Which biaxial strain in the (0001) plane gives Hg3SO6 (P3_121) the density we want

At what biaxial strain in the (0001) plane does Hg3SO6 (P3_121) reach a density of 8.010 g/cm³, to within 0.010 g/cm³? I run PET-OMat-S+D3(BJ) calculations in UPET to answer that. I can run the calculations at -1.2, 0, +1.2 and +2.4 % and at no other settings.

My first run is at 0 %. It gives 8.048 g/cm³. At this point the result is too high, and stretching a crystal usually lowers its density. That points to +2.4 %, and the run there gives 7.923 g/cm³. Drawing a straight line through the last two results, I expect the target near +0.7 %. I run the nearest available setting, +1.2 %, and get 7.978 g/cm³. Although 8.010 g/cm³ falls between the results for the neighbouring settings 0 % and +1.2 %, neither of them comes within the tolerance, so the search ends without a match. Of the two, +1.2 % comes closest with 7.978 g/cm³, and interpolating linearly between them puts the target near +0.7 %.